### Search among crystals of three elements for a target effective hole mass

Sought: one of 15 crystals of three elements with an effective hole mass of 0.479 mₑ, within 0.070 mₑ. Candidates are calculated one at a time with LDA in SIESTA 5.4.2. Before these calculations, each structure was relaxed with PBEsol. Values of the minimum direct gap, taken from earlier calculations, are listed for all candidates.

```
candidate          minimum direct gap (eV)
RbInS2 (I-42d)                         1.8
ScInO3 (R-3)                           3.4
Hf3SnO8 (Amm2)                         2.9
ZrTiO4 (Cm)                            2.9
Ga5SbP4 (I-4m2)                        0.7
Ga2BP3 (P3m1)                          0.9
TiSi3O8 (R-3m)                         4.3
SiP2O7 (P6_3/m)                        6.0
Pt4SbP7 (R3)                           1.3
ZrHfO4 (Pmmm)                          3.4
Y2Si2O7 (C2/m)                         4.8
Al3GaO6 (R3)                           4.9
Hf2Pb3S7 (I4/mmm)                      1.0
Sc3In5N8 (P-42m)                       1.3
ScGa3O6 (R3)                           3.4
```

Earlier results for crystals of three elements show that a larger minimum direct gap mostly goes with a larger effective hole mass. This guides the choice of candidates.

1. Starting with Sc3In5N8 gives an effective hole mass of 1.313 mₑ.
2. The value lies above the target, so Ga2BP3 is chosen for its smaller minimum direct gap, 0.9 eV. It yields 0.238 mₑ.
3. Following a linear estimate, the target should lie at a minimum direct gap of about 1.0 eV. No remaining crystal is closer to this than Hf2Pb3S7, at 1.0 eV. Its result is 0.863 mₑ.

No candidate was found for the target of 0.479 mₑ. The expected minimum direct gap lies between 0.9 eV and 1.0 eV, as set by the results and the search rule, and no untried candidate has a value there. Ga2BP3 came closest, with 0.238 mₑ.